Searching over the biaxial strain in the (001) plane for a wanted volume per atom of Mg3Ag13 (P4mm)

Which biaxial strain in the (001) plane gives Mg3Ag13 (P4mm) a volume per atom of 16.69 Å³? A result within 0.02 Å³ counts as a hit. Runs are made with PET-OMAD-S in UPET 0.3.1. Settings in between cannot be run. The allowed settings are -3, -2, -1 and 0 %.

We begin with 0 %. This gives 16.84 Å³. The last result was too high. The next step follows from the fact that stretching a crystal usually gives it more volume. We therefore try −2 %. The run gives 16.56 Å³. By a straight line through the last two points, the target lies at about −1.1 %. We run at −1 %, the nearest setting. This gives 16.69 Å³. This result matches 16.69 Å³ within the tolerance. So the search is complete.